Which biaxial strain in the (0001) plane yields a volume per atom of 9.54 Å³ (within 0.01 Å³) for NiO2 (P-3m1)? We answer with r2SCAN+rVV10 calculations in the unnamed code. Runs are possible at -1.5, -0.75, 0, +0.75 and +1.5 %, and at no other setting.

The first run, at 0 %, gives 9.61 Å³.

The current result is too high. We use the fact that stretching a crystal usually gives it more volume and choose -1.5 % as the next setting. This run gives 9.47 Å³.

The last two runs, joined by a straight line, reach the target near -0.75 %. The run at -0.75 %, the nearest setting, returns 9.54 Å³.

That is close enough to the target 9.54 Å³, and the search ends. It takes three runs in total.

All runs from the steps above appear below, in the order of calculation.

```
strain (%)  volume per atom (Å³)
0                           9.61
-1.5                        9.47
-0.75                       9.54
```